### Al2O3 (corundum): adjusting biaxial strain in the plane normal to [001] to reach a chosen band gap

We want to find the biaxial strain in the plane normal to [001] at which the band gap of Al2O3 (corundum) reaches 6.74 eV, within 0.03 eV. To answer this, we run calculations with LDA in the unnamed code. For this question, the available settings are -3, -2.25, -1.5, -0.75 and 0 %, and we cannot compute any values in between.

We begin with a run at 0 %, which gives 6.43 eV.

I start at one end of the range, and the result falls short. This leaves settings on one side only. With −1.5 %, the value becomes 6.73 eV. Since the value is within the tolerance, the search ends.